Objective: a band gap of 1.706 eV ± 0.090 eV among 15 crystals that contain sulfur. Method: PBE+D3 in CP2K 2026.2, one candidate per run. Prior to these calculations, all structures had been relaxed with PBEsol. Values of mean atomic mass, available for all candidates, are given in the following table.

```
candidate,structure,mean atomic mass (u)
ZnS,R3m,49
Zn4Cd8Te4SeS7,P1,82
SnS2,Fd-3m,61
Zn4Cd8Te4Se3S5,P1,86
Cd5SeS4,R3m,77
Zn2SeS,P-4m2,60
Ga2S3,R-3c,47
Zn3Cd2Te2S3,R3m,77
Ga2TeS2,I4/mmm,66
SiSeS,I2_12_12_1,46
Mg2ZnS3,P-3m1,35
Ag2SnPbS4,C2/m,84
Mg2Zn2CdS5,R3m,45
MgZn4CdS6,C2,49
ZnCd2TeS2,Cm,80
```

The choice of candidates follows a trend seen earlier for crystals that contain sulfur. Where the mean atomic mass is higher, the band gap is mostly smaller.

Run 1: SnS2, 1.133 eV.

Below target. The next candidate, ZnS, has a lower mean atomic mass of 49 u and returns 2.243 eV.

A straight line through the two latest points meets the target near a mean atomic mass of 55 u, so Zn2SeS (60 u) is chosen. Result: 1.647 eV.

The value agrees with 1.706 eV within tolerance, which identifies this crystal as the one being searched for.